Exercise: at which thickness of a film with (001) faces does the net spin moment per atom of Ni2Pt (Immm) reach 0.693 μB, within 0.006 μB? We answer this with calculations using PBEsol in the unnamed plane-wave code. Only the following settings can be computed: 3.9, 7.7, 11.6 and 15.5 Å.

The first run is at 11.6 Å. It gives 0.578 μB. This is too low. One run does not show which way to go. So a second run is made at 15.5 Å. It gives 0.577 μB. The value moved away from the target. We therefore try 3.9 Å instead. It gives 0.695 μB. The result lies within the tolerance. We are done after three runs.